## Screening crystals that contain indium for a given effective electron mass

Using VASP with PBEsol, we calculate the effective electron mass of one candidate at a time until one of the 12 crystals that contain indium comes within 0.02 mₑ of 0.19 mₑ. From earlier calculations we already know the minimum direct gap of every candidate. These values are collected in the following table.

<table>
<tr><th>candidate</th><th>structure</th><th>minimum direct gap (eV)</th></tr>
<tr><td>Y3Sc2In3N8</td><td>Cm</td><td>1.14</td></tr>
<tr><td>YSc2InO6</td><td>Cm</td><td>3.31</td></tr>
<tr><td>ScInN2</td><td>R3m</td><td>1.33</td></tr>
<tr><td>InF3</td><td>Pnma</td><td>3.04</td></tr>
<tr><td>LuSc2InN4</td><td>P2/m</td><td>0.60</td></tr>
<tr><td>Sc3In4BN8</td><td>P3m1</td><td>0.45</td></tr>
<tr><td>ScInC3N6</td><td>Cm</td><td>1.85</td></tr>
<tr><td>GaIn4P5</td><td>R3m</td><td>0.47</td></tr>
<tr><td>ScGaIn2O6</td><td>R3</td><td>2.55</td></tr>
<tr><td>Ga5InAs4P2</td><td>Pm</td><td>0.53</td></tr>
<tr><td>AlGa5In2N8</td><td>Cm</td><td>1.15</td></tr>
<tr><td>Sc2Al3InN6</td><td>P-3m1</td><td>1.90</td></tr>
</table>

Among crystals that contain indium, a larger minimum direct gap has mostly gone with a larger effective electron mass in earlier results. This tells us where to look first.

For Sc2Al3InN6, our first candidate, the calculation gives 0.45 mₑ.

Too high. We therefore choose AlGa5In2N8, with a smaller minimum direct gap of 1.15 eV, and obtain 0.14 mₑ.

Drawing a straight line through the two latest results, we expect the target at a minimum direct gap of about 1.27 eV. We take ScInN2, at 1.33 eV, and obtain 0.20 mₑ.

That is within the tolerance, so this crystal is the one we wanted.